I wanted to find the biaxial strain in the (001) plane at which the minimum direct gap of ZrSi2O6 (C222) reaches 5.22 eV, within 0.01 eV, using PBE calculations in VASP 6.6.1. The available settings are limited to 0, +1.2, +2.4 and +3.6 %, and I have no runs at any other value.

The first run, at +1.2 %, gave 5.25 eV. With the value too high and only one run done, I chose 0 % as a probe. It gave 5.27 eV.

The last step went the wrong way, so I ran +2.4 %, on the other side. It gave 5.20 eV. This search stops without a setting that meets the tolerance. The target of 5.22 eV falls between the results of the adjacent settings +1.2 % and +2.4 %, and neither is close enough. The best available is +2.4 %, which gave 5.20 eV. A linear estimate between them places the target at about +1.9 %.